## Screening crystals of space group Imma by mean nearest-neighbour distance

Calculations with PBEsol in VASP are run on one candidate at a time to find which of 11 crystals of space group Imma has a mean nearest-neighbour distance of 2.2025 Å, within 0.0400 Å.

For every candidate, the mean atomic mass is known in advance and is listed in the following table.

| candidate | mean atomic mass (u) |
|---|---|
| FePtB2 | 68.14 |
| FePdB2 | 45.97 |
| SrCuPt | 115.42 |
| LaZn2 | 89.89 |
| HfNbN2 | 74.85 |
| Mg2TiO4 | 22.92 |
| MgScGaO4 | 29.00 |
| WMoO6 | 46.97 |
| K2Mg2SbP | 46.59 |
| ZrNbN2 | 53.04 |
| FeNiB2 | 34.04 |

For crystals of space group Imma, earlier results show that the mean atomic mass and the mean nearest-neighbour distance mostly rise together, with a higher mean atomic mass usually meaning a larger mean nearest-neighbour distance. This pattern guided which candidates were tried.

For WMoO6, the first crystal tried, the result is 1.8171 Å. Being below the target, this calls for a higher mean atomic mass. The next candidate is therefore HfNbN2, whose mean atomic mass of 74.85 u leads to 2.2085 Å. This crystal is the one that was looked for, and the search stopped here.